**Matching a wanted volume per atom among crystals that contain lead**

This section looks for one among 11 crystals that contain lead with a volume per atom of 13.9 Å³, within 0.2 Å³. Candidates are calculated one at a time with SevenNet-0+D3(BJ) in SevenNet 0.13.0. The table below lists the mean atomic mass of each candidate. These values are already known.

```
candidate	mean atomic mass (u)
Ba4Hf2TiPbO12 (I4/mmm)	67.7
HfAl2PbO6 (P4/mmm)	53.6
TiSnPb2O6 (P4/mmm)	67.7
PbO (Pmn2_1)	111.6
TiPbO4 (Cmmm)	53.2
ZrSnPb2O6 (Cm)	72.0
NbAlPb2O6 (Fm-3m)	63.0
LaNbPb2O6 (Amm2)	74.2
SrZr2PbO6 (Amm2)	57.3
ZrTiPb2O6 (P4/mmm)	64.9
ZrGePb2O6 (Amm2)	67.4
```

The choice is guided by earlier results. For crystals that contain lead, those with a higher mean atomic mass mostly show a larger volume per atom.

NbAlPb2O6 is the first candidate. Its volume per atom is 12.3 Å³.

The result is too low. The next candidate is ZrSnPb2O6, with a higher mean atomic mass of 72.0 u. It gives 14.4 Å³.

Since this is too high, Ba4Hf2TiPbO12 is chosen next. Its mean atomic mass, 67.7 u, is lower. It gives 14.5 Å³.

The value for Ba4Hf2TiPbO12 does not follow the rule of thumb. It moved away from the target. Other factors besides the mean atomic mass matter. The search continues. A lower mean atomic mass should bring the value down, so ZrTiPb2O6 is chosen, with 64.9 u. Its result is 13.6 Å³.

This falls short of the target. The next crystal, ZrGePb2O6, has a higher mean atomic mass of 67.4 u. Its result is 14.0 Å³.

The value is close enough to 13.9 Å³. This crystal is therefore the answer.